The task here is to find, among 11 crystals with the spinel structure, a crystal whose lattice parameter a is 8.4234 Å within 0.0400 Å. Each candidate is calculated in turn with PBEsol in VASP.

For every candidate we already know the mean atomic mass, as given in the following table.

| candidate | mean atomic mass (u) |
|---|---|
| V2CdSe4 | 75.74 |
| Na2MoO4 | 29.42 |
| Cd2SiO4 | 45.27 |
| Co2CuO4 | 35.06 |
| MgIn2O4 | 45.42 |
| Cr2CuO4 | 33.08 |
| MgGa2O4 | 32.54 |
| VCr2O4 | 31.28 |
| CdNi2O4 | 41.97 |
| MgAl2O4 | 20.32 |
| SiSn2N4 | 45.93 |

We know from earlier results that, within crystals with the spinel structure, a higher mean atomic mass usually comes with a larger lattice parameter a, and we let this guide the choice.

Starting with Cr2CuO4, we obtain a lattice parameter a of 8.2509 Å.

Since the value is too low, we choose Co2CuO4, which has a higher mean atomic mass of 35.06 u. The calculation yields 8.0062 Å.

With Co2CuO4 the value moves away from the target, which shows that the mean atomic mass is not the only factor. We carry on with the search. To raise the value, the next candidate is CdNi2O4, with a higher mean atomic mass, namely 41.97 u. Its result is 8.4502 Å.

This is close enough to the target of 8.4234 Å, so this is the crystal we set out to find.